TiO2 (P4_2/mnm): finding the biaxial strain in the (001) plane that gives the wanted volume per atom

We want the volume per atom of TiO2 (P4_2/mnm) to be 10.25 Å³, give or take 0.02 Å³. The setting we change is the biaxial strain in the (001) plane. Each run is an r2SCAN calculation in VASP. Only a fixed set of settings can be run: -1.5, -0.75, 0, +0.75 and +1.5 %.

First run: at +1.5 %, we get 10.67 Å³. The last value was too high. Since stretching a crystal usually gives it more volume, the right move is toward 0 %. The result there is 10.45 Å³. Using a straight line through the last two runs, we expect the target near -1.36 %. The closest setting is -1.5 %, and it gives 10.24 Å³. The search ends here, after three runs, since this result meets the target within the tolerance.

For reference, the table collects every run described so far. They appear in the order they were made.

```
strain (%),volume per atom (Å³)
1.5,10.67
0,10.45
-1.5,10.24
```